### Biaxial strain in the (0001) plane as a control on the density of Zr3Ta4C7 (R3m)

The study seeks the biaxial strain in the (0001) plane at which Zr3Ta4C7 (R3m) has a density of 11.012 g/cm³, within 0.040 g/cm³. We run r2SCAN in VASP 6.6.1 to find it. Runs are available at -4.5, -3, -1.5 and 0 % and at no other setting.

We start at 0 % and obtain 10.784 g/cm³. The value so far is too low. Since stretching a crystal usually lowers its density, the search moves to -3 %, which gives 11.252 g/cm³. From the last two runs, a linear estimate puts the target at about -1.5 %. The run at -1.5 %, the nearest available setting, returns 11.014 g/cm³. That meets the target of 11.012 g/cm³ within the tolerance, and the search stops after three runs.

All runs described so far appear below, listed in the order of execution.

| strain (%) | density (g/cm³) |
|---|---|
| 0 | 10.784 |
| -3 | 11.252 |
| -1.5 | 11.014 |